For MgGeN2 (P2_1/c), the biaxial strain in the (010) plane is sought that yields a volume per atom of 12.290 Å³, with a tolerance of 0.020 Å³. Answers are obtained from PET-OMAD-S calculations carried out with UPET 0.3.1. In the present work, only the settings -2, -1, 0, +1 and +2 % were accessible to calculation.

A first calculation is made at +2 %, giving 12.669 Å³. The current value is too high. As stretching a crystal usually gives it more volume, the appropriate next setting is 0 %, for which the calculation returned 12.419 Å³. A linear estimate based on the last two runs places the target near -1.0 %. The closest available setting is -1 %, which yields 12.299 Å³. The result agrees with the target of 12.290 Å³ within the tolerance, which concludes the search.